Which of 10 crystals of three elements has a band gap of 0.42 eV, within 0.08 eV? To find out, we calculate the band gap with PBE in CP2K 2026.2, one candidate at a time.

We do not need to calculate the mean atomic mass, because it is already known for all candidates, and the table lists it.

```
candidate     structure  mean atomic mass (u)
VRuN              I-4m2                  55.3
CdHg2Te3             C2                 149.4
SrLi2Ga2         I4/mmm                  48.2
Li4NCl             R-3m                  12.9
RbIn2Au4         I4/mcm                 157.6
LiGaO2           Pna2_1                  27.2
CoNi2Ge6           Immm                  68.0
Si3GeC2          C222_1                  30.2
Ti3GeO8            C2/m                  28.7
LiAgO      half-Heusler                  43.6
```

Among crystals of three elements, earlier results show that the band gap is mostly smaller when the mean atomic mass is higher. This guided which candidate we tried.

1. We begin the search with CoNi2Ge6 and obtain a band gap of 0.00 eV.
2. That is too low. The next candidate should have a lower mean atomic mass, so we choose SrLi2Ga2, with 48.2 u, and obtain 0.00 eV.
3. This is too low, so we next take a crystal with a lower mean atomic mass: Ti3GeO8, whose mean atomic mass is 28.7 u. It gives 1.32 eV.
4. From a linear estimate based on the last two results, a mean atomic mass of about 42.0 u should reach the target. The best match left is LiAgO, at 43.6 u, which gives 0.00 eV.
5. A straight line through the last two results puts the target at a mean atomic mass of about 38.9 u. Of the candidates left, Si3GeC2 comes nearest, with 30.2 u, and it gives 0.38 eV.

This crystal fulfils the target of 0.42 eV. It is the one we were looking for, found after five runs.